At which pressure does the band gap of TiSiO4 (F-43m) reach 4.313 eV, within 0.010 eV? This was determined by PBEsol calculations in Quantum ESPRESSO. The setting may take the values 0, 2, 4 and 6 GPa and no others.

The value obtained at 0 GPa, the starting point, is 4.129 eV. With the first run at the outermost setting and its value too low, only settings on the opposite side are left to consider. The next run, at 2 GPa, gives 4.222 eV.

From a linear estimate based on the last two runs, about 4.0 GPa is expected to give the target. The calculation is therefore run at 4 GPa and returns 4.309 eV. This agrees with the target of 4.313 eV within the tolerance, and the search ends after three runs.